# Target volume per atom for KTaO3 (cubic perovskite): scan of pressure

Sought: the pressure at which KTaO3 (cubic perovskite) has a volume per atom of 12.466 Å³, within 0.020 Å³. Calculations with PBEsol in VASP 6.6.1. Only the settings 0, 2, 4 and 6 GPa are available for runs.

At 0 GPa the value is 12.706 Å³. The result is too high, and pressure lowers the volume per atom. The search therefore continues with 4 GPa, giving 12.469 Å³. That matches 12.466 Å³ within tolerance, and the search stops here, after two runs.